Which of 12 crystals that contain aluminium has a degree of spin polarisation near the Fermi level of 34 %, within 3 %? The degree of spin polarisation near the Fermi level is calculated with LDA in the unnamed code, one candidate at a time.

The candidates are listed below together with their mean atomic mass, which is known beforehand.

```
candidate,structure,mean atomic mass (u)
AlCo2Mo,Heusler,60
AlFe3,Fm-3m,49
Al3Fe5,Cmmm,45
MnAlNiIr,Pmmm,83
AlFe7,I4/mmm,52
TiAlO3,R3c,25
AlFe2BiO6,R3,44
AlFe2Mo,Heusler,59
MnAl,CsCl type,41
MnAlNiAu,Pmmm,84
MnAlCo2,Heusler,50
VAlO3,R3c,25
```

Previous results for crystals that contain aluminium reveal that the mean atomic mass and the degree of spin polarisation near the Fermi level tend to move in opposite directions, those with a higher mean atomic mass mostly having a lower degree of spin polarisation near the Fermi level. This helps to narrow the search. The first candidate is AlFe2BiO6, whose degree of spin polarisation near the Fermi level comes out as 94 %. The result exceeds the target, and the search turns to a higher mean atomic mass. The choice is MnAlNiIr, at 83 u, which yields 16 %. With the value below the target, AlCo2Mo is chosen for its lower mean atomic mass of 60 u. Its result is 34 %. That matches the target of 34 %, so this crystal is the one being looked for.